Suppose we need the band gap of Hf2GeSnO8 (Cmmm) to be 2.067 eV, within 0.030 eV. Calculations with rev-vdW-DF2 in CP2K tell us which biaxial strain in the (010) plane achieves this. Before these calculations, all structures were relaxed with r2SCAN. Calculations are available only at the following settings: -1.5, -0.75, 0, +0.75 and +1.5 %.

We begin at 0 % and obtain 1.948 eV. Since the result is too low and one point says nothing about the trend, we add a run at +0.75 %. It gives 1.829 eV. Following a straight line through the previous two results leads to about -0.75 %, so the next run is at -0.75 %. It gives 2.087 eV. This is within the tolerance, so the search ends here after three runs.